Sought is the share of Zn replaced by Mg that brings the band gap of ZnTe (zinc blende) to 2.309 eV, to within 0.030 eV, as calculated with HSE06 in VASP. The crystal structures were relaxed beforehand with another method, r2SCAN. The setting must be one of 0, 25, 50, 75 and 100 %, as no other runs are possible.

A first calculation at 0 % yields 2.255 eV. Result of the first run: too low, at an extreme setting. That leaves the settings on one side only. Next: 50 %, which gives 2.504 eV. With the target between the results at 0 % and 50 %, a setting in between, 25 %, gives 2.326 eV. This is within the tolerance, so the search ends here. Between the runs, an interpolation gives about 19.0 % for exactly 2.309 eV.